**Screening crystals of space group P1 by band gap**

We calculate the band gap of 11 crystals of space group P1 one by one with PBE in Quantum ESPRESSO 7.5 until one reaches 2.98 eV within 0.10 eV. Before these calculations, the crystal structures are relaxed with PBEsol.

Each candidate comes with a known mean atomic mass, collected in the table below.

```
candidate,mean atomic mass (u)
Mg4Si2GeSnO12,26.8
AlGaIn2Te6,109.2
MgZn3Hg2Se6,91.3
ReWMo2As4P4,82.1
ZrCdAu6Se4S2,126.1
Hf2Sn2SeS7,74.8
Ga2CdSe4,81.1
TeSe5,87.1
HfSiGe2N4O2,44.0
ZrHf2TiO8,52.0
YScAl2N4,30.5
```

Among crystals of space group P1, a higher mean atomic mass mostly goes with a smaller band gap, according to earlier results. The search uses this to pick the next candidate.

We begin with Hf2Sn2SeS7, which gives 0.26 eV.

We continue with Mg4Si2GeSnO12, whose mean atomic mass is lower at 26.8 u, because the last result is too low. This yields 2.96 eV.

The calculation for Mg4Si2GeSnO12 gives 2.96 eV, which meets the target. The search takes two runs.